### Pressure as a control on the density of Cu2O (Pn-3m)

We ask at which pressure the density of Cu2O (Pn-3m) reaches 6.11 g/cm³, within 0.04 g/cm³, and answer this with rigid-ion Morse calculations in LAMMPS 22 Jul 2025. It should be kept in mind that the calculations were restricted to 0, 5, 10, 15 and 20 GPa.

The search opens with a run at 15 GPa, which gives 6.72 g/cm³. The current value is too high, and the physics offers a clear guide here: pressure raises the density. Following this, the search turns to 10 GPa, where the value is 6.55 g/cm³. From a linear estimate based on the last two runs, the target should lie near -2.9 GPa. A run at the nearest available setting, 0 GPa, gives 6.10 g/cm³. This meets the target of 6.11 g/cm³ within the tolerance, which concludes the search after three runs.